The aim is to identify which of 14 crystals that contain hydrogen has an effective hole mass of 2.9 mₑ, within 0.1 mₑ. The effective hole mass is calculated for one candidate at a time, using r2SCAN in VASP. Earlier calculations provide the band gap for every candidate, as summarised in the following table.

| candidate | band gap (eV) |
|---|---|
| LaHO2 (P2_1/m) | 4.4 |
| Mg2SiH2O5 (Imm2) | 5.1 |
| AlHO2 (Pa-3) | 6.5 |
| K3NaH4 (Pmmm) | 3.3 |
| Zn2SiH2O5 (Imm2) | 3.8 |
| KNaH2SeS (Pm) | 3.2 |
| Na3SiH7 (P4/mbm) | 3.0 |
| KNaH2Se2 (Pm) | 3.0 |
| KMgBiH6 (P3m1) | 2.8 |
| RbHO (Cmcm) | 3.8 |
| SnP2H5CI3 (Amm2) | 1.3 |
| CaGaGeH (P3m1) | 0.7 |
| CsMgBiH6 (P3m1) | 3.1 |
| BaPH (R3m) | 1.1 |

Among crystals that contain hydrogen, a larger band gap has mostly been found together with a larger effective hole mass in earlier results, and the search is directed accordingly. The first candidate is KMgBiH6, whose effective hole mass comes out as 1.1 mₑ. This is too low, so a crystal with a larger band gap is chosen next: LaHO2, with a band gap of 4.4 eV. It gives 2.9 mₑ. This crystal meets the criterion, and no further candidates need to be examined.